We look for a crystal with an effective hole mass of 1.2 mₑ within 0.1 mₑ among 10 crystals of four elements. Each candidate gets its own vdW-DF3-opt2 calculation in Quantum ESPRESSO 7.5.

Earlier calculations supply the band gap for all candidates. We list them in the table below.

```
candidate             band gap (eV)
ZnSiSbP (I2_12_12_1)           0.40
Sc2AlB3N6 (P31m)               2.40
Zn2AlAgSe4 (I-42m)             1.05
Mg2SiGeAs4 (I-4)               0.92
GaCd2AgSe4 (I-42m)             0.30
Li2CdSnS4 (I-42m)              1.74
Zn2GaAgS4 (I-42m)              1.33
H4C9N2O (C2/m)                 1.33
Cd4TeSeS2 (I-4)                0.53
H4CN2O (P2_12_12)              5.09
```

To choose candidates, we use a trend from earlier results: among crystals of four elements, a larger band gap mostly comes with a larger effective hole mass. First we compute Zn2AlAgSe4 and find an effective hole mass of 0.3 mₑ. We need a larger band gap and take Sc2AlB3N6, with 2.40 eV. It returns 1.4 mₑ. A straight line through the last two results places the target at a band gap of about 2.15 eV. Among the remaining candidates, Li2CdSnS4 comes nearest, with 1.74 eV, and gives 0.6 mₑ. The search uses three runs in total. Its results and its guiding rule narrow the band gap down to the range between 1.74 eV and 2.40 eV. The list of untried candidates contains nothing in that range, so we end the search with Sc2AlB3N6 as the closest case, at 1.4 mₑ.